Which biaxial strain in the (001) plane gives Zn4CdSe5 (I-4m2) the volume per atom I want

At which biaxial strain in the (001) plane does the volume per atom of Zn4CdSe5 (I-4m2) reach 23.6 Å³, within 0.1 Å³? I answered this with PET-MAD-S 1.6 calculations in UPET. The only settings available for runs are -2.4, -1.2, 0, +1.2 and +2.4 %.

I began with 0 % and got 23.9 Å³. The result so far is too high. Since stretching a crystal usually gives it more volume, I moved to -1.2 %, which gives 23.6 Å³. That is close enough to 23.6 Å³, so I ended the search here.